The question is which of 10 crystals of space group Pm-3m that contain arsenic has a longitudinal speed of sound of 5.284 km/s within 0.060 km/s. To answer it, we calculate the longitudinal speed of sound with PBEsol in VASP 6.6.1, taking the candidates one by one.

The table below lists the mean atomic mass of every candidate, which is known in advance.

```
candidate  mean atomic mass (u)
La4SbAs3                 112.77
La3ScAs4                  95.17
LaSc3As4                  71.68
Sc4AsP3                   43.46
La4AsP3                   90.44
Y4BiAs3                   98.67
La4As3N                   99.30
Ca3AsI3                   82.27
La4As3P                  101.42
Y4AsP3                    65.43
```

Within crystals of space group Pm-3m that contain arsenic, earlier results show that a lower longitudinal speed of sound is mostly found together with a higher mean atomic mass, and we let this guide the choice.

1. We start with Y4BiAs3, whose longitudinal speed of sound comes out as 4.659 km/s.
2. Since the value is too low, the search turns to a lower mean atomic mass, choosing Ca3AsI3 (82.27 u). It gives 3.833 km/s.
3. The result for Ca3AsI3 moved away from the target, against the rule of thumb, so the mean atomic mass is evidently not all that counts. We nevertheless continue the search. To raise the result, a candidate with a lower mean atomic mass is selected: Sc4AsP3 (43.46 u), giving 6.920 km/s.
4. The straight line through the two most recent results reaches the target at a mean atomic mass of about 64.03 u. Choosing the nearest remaining crystal, Y4AsP3 with 65.43 u, we find 5.923 km/s.
5. A straight line through the last two results puts the target at a mean atomic mass of about 79.51 u. Of the crystals left, LaSc3As4 comes nearest, with 71.68 u, and it gives 5.245 km/s.

Since this is within the tolerance of the target, this crystal is the one we were looking for.